Tuning the band gap of CO2 (Pnma) by pressure

To pin down the pressure at which CO2 (Pnma) had a band gap of 6.93 eV, within 0.01 eV, a series of r2SCAN-L runs was made in VASP. All crystal structures had been relaxed beforehand using HSE06+D3. Only a fixed set of settings was available for the simulations: 0, 1, 2 and 3 GPa.

A first calculation at 0 GPa yielded 6.86 eV. An extreme setting opened the search and produced a value below the target. The next step therefore went the only way left, to 1 GPa, where the result was 6.93 eV. With that, the target of 6.93 eV was met, and the search stopped.